At which biaxial strain in the (0001) plane does Al2AsP (R3m) reach a density of 3.06 g/cm³, within 0.01 g/cm³? We answer that by running PBEsol calculations in VASP. Keep in mind that the choices are -3, -1.5, 0, +1.5 and +3 %. We can't do a run at any other setting.

First try: +3 %, which gives 2.93 g/cm³.
We know that stretching a crystal usually lowers its density. With the current value too low, the sensible next step is +1.5 %, and that gives 3.00 g/cm³.
If you draw a straight line through the last two points, it reaches the target near +0.2 %. So we go to 0 %, the closest available, and get 3.06 g/cm³.
That lands inside the tolerance around the target of 3.06 g/cm³, so we stop.

All the runs we just went through are collected below, in the order they were made.

| strain (%) | density (g/cm³) |
|---|---|
| 3 | 2.93 |
| 1.5 | 3.00 |
| 0 | 3.06 |